I looked for the biaxial strain in the (001) plane at which the minimum direct gap of SiO2 (C222_1) hits 6.231 eV (tolerance 0.010 eV), using r2SCAN in VASP 6.6.1. Runs are only available at -2, -1, 0, +1 and +2 %.

At +1 % the result is 6.272 eV. That is too high, and one run doesn't tell which way to go, so I tried -1 %: 6.369 eV. A straight line through the last two runs reaches the target at about +1.8 %. The nearest available setting is +2 %, which gives 6.226 eV. Close enough to 6.231 eV, so that ends the search after three runs.

For reference, here are all the runs in the order they were made.

| strain (%) | minimum direct gap (eV) |
|---|---|
| 1 | 6.272 |
| -1 | 6.369 |
| 2 | 6.226 |